Which biaxial strain in the (001) plane gives CsPd2F5 (Imma) the wanted mean nearest-neighbour distance

This search sought the biaxial strain in the (001) plane giving CsPd2F5 (Imma) a mean nearest-neighbour distance of 2.1804 Å, within 0.0007 Å. All runs used PET-MAD-S 1.6 with UPET 0.3.1. Runs were possible only at 0, +0.75, +1.5 and +2.25 %.

The first run, at 0 %, gave 2.1757 Å.

The last value came out too low. As stretching a crystal usually moves its atoms apart, the appropriate side was clear, and +0.75 % produced 2.1804 Å. The result fell inside the tolerance, so no further runs were made. The search took two runs.